We are looking for a crystal among 13 crystals of space group P4/mmm that contain bromine with a bulk modulus of 40.07 GPa, give or take 0.80 GPa. Each candidate is calculated in turn with PBEsol in GPAW 26.7.0. For each candidate, the volume per atom is already known from earlier calculations:

```
candidate,volume per atom (Å³)
Tl2BrF,29.999
CsSnBrCl2,35.219
CsGeI2Br,37.814
CsPbBr2Cl,38.651
CsScBr2Cl,29.059
BaNa2BrN,24.535
CsScBrCl2,27.480
CsPbBrCl2,37.118
Na2BrCl,24.013
SrCaPBr,27.321
Tl2IBr,38.265
SrCaAsBr,28.494
Cs3I2Br,43.344
```

Among crystals of space group P4/mmm that contain bromine, a larger volume per atom has mostly gone together with a lower bulk modulus in earlier results, which helps guide the choice here. Starting with CsPbBr2Cl, we get 22.92 GPa. That is too low, so we pick a crystal with a smaller volume per atom next: SrCaPBr, whose volume per atom is 27.321 Å³. It gives 43.31 GPa. A linear estimate based on the last two results lands at a volume per atom of about 29.121 Å³. The nearest remaining candidate, CsScBr2Cl (29.059 Å³), gives 34.91 GPa. From the last two results, a straight line suggests a volume per atom of about 27.991 Å³. Among the remaining crystals, SrCaAsBr with 28.494 Å³ is closest. It gives 40.07 GPa. This is close enough to the target of 40.07 GPa, so the search ends with this crystal after four runs.